At which biaxial strain in its plane does the film height of Bi2Te2Se (single layer) reach 7.055 Å, within 0.010 Å? Calculations with PBEsol in VASP are used to answer this. Calculations are available at 0, +0.8, +1.6 and +2.4 % and at no other settings.

At +1.6 %, the starting point, the result is 7.081 Å.

With only one value, and that one above the target, the direction of the next step is not yet known. A run at +0.8 % is therefore added, giving 7.143 Å.

Going in the opposite direction, to +2.4 %, gives 7.016 Å, since the previous step had led the wrong way.

Both +1.6 % and +2.4 %, adjacent in the list of settings, give results on opposite sides of the target of 7.055 Å, and neither is close enough. The nearer is +1.6 %, with 7.081 Å. Interpolating linearly between them gives about +1.92 %.

In the table below, the runs are listed once more, in the order in which they were performed.

| strain (%) | height (Å) |
|---|---|
| 1.6 | 7.081 |
| 0.8 | 7.143 |
| 2.4 | 7.016 |